Using PET-OMAD-S in UPET, the Debye temperature is calculated for one candidate after another, in order to find which of 9 crystals of space group P3m1 that contain arsenic reaches 284.2 K within 5.0 K. The candidates are listed below together with their known mean atomic mass.

```
candidate   mean atomic mass (u)
Al2InSbAs2                  73.4
Ga3Sb2As                    87.9
In3SbAs2                   102.7
PdPtSbAs                   124.5
Al3SbAs2                    58.8
Al2GaSb2As                  73.7
In3Sb2As                   110.5
Al3Sb2As                    66.6
B3Sb2As                     58.5
```

The choice is guided by earlier results for crystals of space group P3m1 that contain arsenic: where the mean atomic mass is higher, the Debye temperature mostly takes a smaller value. For In3Sb2As, the first candidate, the calculation gives 198.5 K. To raise the result, the search moves to a lower mean atomic mass: Al2GaSb2As, with 73.7 u, gives 280.7 K. This lies within the tolerance, and the crystal is accordingly the one sought.